Question: which of 9 crystals of space group I4/mmm reaches a bulk modulus of 216 GPa, within 7 GPa? Candidates are taken one by one and calculated with PET-OMat-S in UPET.

Earlier calculations give the following values of mean nearest-neighbour distance for the candidates.

```json
[
  {"candidate": "Mg2MnNi4RhC2", "mean nearest-neighbour distance (Å)": 2.0751},
  {"candidate": "BaMnPb2", "mean nearest-neighbour distance (Å)": 3.1463},
  {"candidate": "Sc2InN3", "mean nearest-neighbour distance (Å)": 2.2385},
  {"candidate": "FeN", "mean nearest-neighbour distance (Å)": 2.0164},
  {"candidate": "MnCoNi4Pt2Mo8", "mean nearest-neighbour distance (Å)": 2.6298},
  {"candidate": "ScFe5Sn2C2", "mean nearest-neighbour distance (Å)": 2.1280},
  {"candidate": "Ta4AlCo8Ag3", "mean nearest-neighbour distance (Å)": 2.5341},
  {"candidate": "Li4MgBi3", "mean nearest-neighbour distance (Å)": 3.1587},
  {"candidate": "TiNbAl2", "mean nearest-neighbour distance (Å)": 2.8301}
]
```

To choose among the candidates, we use what earlier results show for crystals of space group I4/mmm: a larger mean nearest-neighbour distance mostly comes with a lower bulk modulus.

First calculated: Li4MgBi3, giving 34 GPa. The value falls short, so the next choice is Mg2MnNi4RhC2, with a smaller mean nearest-neighbour distance of 2.0751 Å. It comes out at 169 GPa. Below the target. Next is FeN, with a mean nearest-neighbour distance of 2.0164 Å, which is smaller. The calculation gives 216 GPa. The result is within the tolerance. This is the crystal we were searching for.